## Search over biaxial strain in the (0001) plane for a target in-plane stress of GaInCu2O4 (P-3m1)

This search looks for the biaxial strain in the (0001) plane that gives GaInCu2O4 (P-3m1) an in-plane stress of −2.583 GPa ± 0.500 GPa. The runs are made with MACE-MPA-0 in MACE 0.3.16. Runs are possible only at -2.4, -1.2, +1.2 and +2.4 %.

A first calculation at +1.2 % yields 2.521 GPa.

So far the value is too high. It is known that more stretching needs more tensile stress. This points to −2.4 % as the next setting. The result is −5.200 GPa.

Joined by a straight line, the last two runs reach the target at about −1.2 %. So the next run is at −1.2 %, the nearest setting available. It gives −2.607 GPa.

The result is close enough to the target. No further runs are needed.